## Identifying a crystal with a set mean nearest-neighbour distance among crystals that contain titanium

Using the unnamed code with r2SCAN, mean nearest-neighbour distance is calculated candidate by candidate to find which of 10 crystals that contain titanium reaches 2.701 Å within 0.040 Å. The table below lists the known mean atomic mass of every candidate.

| candidate | structure | mean atomic mass (u) |
|---|---|---|
| TiAlAg | P3m1 | 60.91 |
| Ti6Ta | I4/mmm | 66.88 |
| TiCuMo | P4/nmm | 69.12 |
| TiTaAlRu | P4mm | 89.22 |
| TiCo6Ge6 | P6/mmm | 64.40 |
| Sc3TiN4 | Pm-3m | 29.85 |
| ZrTiAl4O10 | Amm2 | 25.44 |
| TiO2 | P3_221 | 26.62 |
| TiNb3C2N2 | P-6m2 | 47.33 |
| TiCoF6 | Fm-3m | 27.60 |

The choice of candidates relies on a trend from earlier results for crystals that contain titanium: a higher mean atomic mass mostly goes with a larger mean nearest-neighbour distance.

First in line is TiO2, with a mean nearest-neighbour distance of 1.808 Å.

Since the value is too low, TiCuMo is tried next, having a higher mean atomic mass of 69.12 u. It yields 2.625 Å.

A higher mean atomic mass is needed, and TiTaAlRu (89.22 u) is calculated next, returning 2.699 Å.

With this, the crystal sought is found after three runs.